# Si2SnC (R3m): finding the share of Sn replaced by Ge that gives the wanted lattice parameter a

We want the lattice parameter a of Si2SnC (R3m) to be 3.61 Å, give or take 0.01 Å. The setting we change is the share of Sn replaced by Ge. Each run is an r2SCAN calculation in the unnamed code. Keep the available settings in mind. They are 0, 33.3, 66.7 and 100 %, and nothing in between.

First run: at 33.3 %, we get 3.64 Å.

This is above the target. One point alone shows no direction, so we add a run at 100 %. It gives 3.53 Å.

Using a straight line through the last two runs, we expect the target near 51 %. The closest setting is 66.7 %, and it gives 3.59 Å.

Neither 33.3 % nor 66.7 % gives a result within the tolerance. These two settings sit next to each other, and 3.61 Å lies between what they give. So there is no setting left to try. The nearest result comes from 66.7 %: 3.59 Å. Joining the two results with a straight line gives about 53 % for the target.